To determine the pressure that gives SiBr4 (P2_1/c) a lattice parameter b of 6.470 Å (within 0.010 Å), I performed calculations with rev-vdW-DF2 in VASP. Calculations are available only at the following settings: 0, 0.5, 1 and 1.5 GPa.

The run at 0.5 GPa, with which I began, gives 6.542 Å. It is known that pressure usually shortens the lattice parameters. With the current value too high, this points me towards 1 GPa, where the result is 6.467 Å. At 1 GPa the result, 6.467 Å, meets the target. The search is therefore complete after two runs. By interpolation, the setting that gives exactly 6.470 Å lies near 0.980 GPa.